The aim is to find, among 12 crystals that contain tin, one with a volume per atom of 12.1 Å³ to within 0.8 Å³. Each candidate is calculated in turn with PBE in CP2K.

The table below lists the mean atomic mass of each candidate, which is already known:

| candidate | structure | mean atomic mass (u) |
|---|---|---|
| CdSnO3 | R-3 | 55.82 |
| Sn4Te3Se | Pm-3m | 117.08 |
| Ca2SnPb3Sb2 | P-4m2 | 133.00 |
| CsSnBr3 | cubic perovskite | 98.27 |
| SnPTe3 | P2_1/c | 106.50 |
| SnPbP2 | P2/m | 96.96 |
| HfSn3O8 | P-4m2 | 55.22 |
| Sr2Sn2As3Cl3 | Cm | 74.38 |
| Si7GeSnC7 | P3m1 | 29.50 |
| GeSn2C2 | R3m | 66.81 |
| Si5GeSn2 | R3m | 56.31 |
| Si4GeSnP8 | Pm | 39.39 |

The choice is guided by earlier results for crystals that contain tin: where the mean atomic mass is higher, the volume per atom is mostly larger as well.

The calculation for GeSn2C2, the first candidate, yields a volume per atom of 17.8 Å³. Too high. The next choice is Si4GeSnP8, whose mean atomic mass of 39.39 u is lower, and its result is 21.9 Å³. Si4GeSnP8 did not follow the expected trend: its result lies further from the target. Other factors besides the mean atomic mass matter, and the search continues. Since the value is above the target, we turn to Si7GeSnC7, with a lower mean atomic mass of 29.50 u. It returns 12.2 Å³. The result is close enough to 12.1 Å³, and this crystal completes the search.